### Finding the pressure that gives HfSnPb2O6 (I4mm) the wanted lattice parameter a

The aim is to locate the pressure for which HfSnPb2O6 (I4mm) has a lattice parameter a of 5.768 Å, accurate to 0.005 Å, and SIESTA calculations at the AM05 level serve this purpose. In practice this question can only be addressed at 0, 2, 4 and 6 GPa, since these are the only settings at which runs are possible.

At 6 GPa, the initial calculation yields 5.754 Å.

The result so far was too low, and since pressure usually shortens the lattice parameters, the next run used 2 GPa, which gave 5.800 Å.

On a linear estimate the target lies at about 4.8 GPa, and at 4 GPa, the nearest setting available, one obtains 5.777 Å.

The target of 5.768 Å falls between the results for 4 GPa and 6 GPa, two neighbouring settings, and since neither is within the tolerance, the search concluded without a match. The closest result is that of 4 GPa, at 5.777 Å, while a straight line between the two points meets the target at about 4.8 GPa.